**Biaxial strain in the (001) plane required for a target mean nearest-neighbour distance in Ge3SnSe4 (C2/m)**

This search determines the biaxial strain in the (001) plane that gives Ge3SnSe4 (C2/m) a mean nearest-neighbour distance of 2.807 Å within 0.001 Å. Each run is a WC calculation in SIESTA 5.4.2. No runs can be made at settings other than -1, -0.5, 0, +0.5 and +1 %.

The search begins at 0 %, which gives 2.795 Å.

The next run uses +1 % and gives 2.807 Å. It was chosen because the value so far is too low and stretching a crystal usually moves its atoms apart.

With 2.807 Å at +1 %, the target is reached. In total, two runs were needed.